Among 10 crystals that contain gallium, a crystal with an electronic permittivity of 3.50, within 0.10, is sought. The candidates are calculated individually with PBEsol in VASP. The table below lists the minimum direct gap of each candidate, taken from previous calculations.

```
candidate  structure  minimum direct gap (eV)
AlGa2InO6      P-3m1                     2.21
Ga2O3           C2/c                     2.65
Ga2Si2O7        C2/m                     3.65
GaHO2           Pnma                     3.61
Ga2SiS         I-42d                     1.37
AlGa3O6           R3                     3.48
VGaO4           Cmcm                     3.19
HfZnGa2N4      I-42m                     2.65
MgGaInO4         R3m                     2.21
YAlGaN3         P3m1                     1.80
```

Among crystals that contain gallium, a larger minimum direct gap has in earlier results mostly gone together with a lower electronic permittivity. The search makes use of this tendency.

AlGa2InO6 is calculated first. Its electronic permittivity is 4.13. Since the value exceeds the target, the next candidate has a larger minimum direct gap. This is Ga2O3 (2.65 eV), which yields 3.50. Since the value is sufficiently close to the target of 3.50, this is the crystal that was being looked for. The search required two runs.